PBEsol calculations in VASP 6.6.1 are used to find the strain along [001] under uniaxial stress at which the uniaxial stress of NiPtSiGe (Pmn2_1) equals -2.64 GPa to within 0.20 GPa. Runs are available at -1.6, -0.8, +0.8 and +1.6 % and at no other settings.

At +0.8 %, the starting point, the calculation yields 1.22 GPa.

The value obtained so far is too high. Since more stretching needs more tensile stress, the next run uses -1.6 %, which gives -2.54 GPa.

The result is close enough to the target of -2.64 GPa, and no further runs are needed.